## Which biaxial strain in the (110) plane gives LiNi2Sn (Heusler) the Fermi velocity we want

Goal: find the biaxial strain in the (110) plane at which the Fermi velocity of LiNi2Sn (Heusler) is 5.38 ×10⁵ m/s, give or take 0.01 ×10⁵ m/s. The calculations are done with r2SCAN in the unnamed code. The available settings are -2, -1, 0, +1 and +2 %, and no others can be run.

The first run, at 0 %, gives 5.46 ×10⁵ m/s. That is too high, and from one run we cannot tell which way to go, so the second run is at +2 %. It gives 5.29 ×10⁵ m/s. A linear estimate from the last two runs gives about +0.9 %. The nearest setting we can use is +1 %, and it gives 5.38 ×10⁵ m/s. The target of 5.38 ×10⁵ m/s is met within the tolerance, and the search ends here.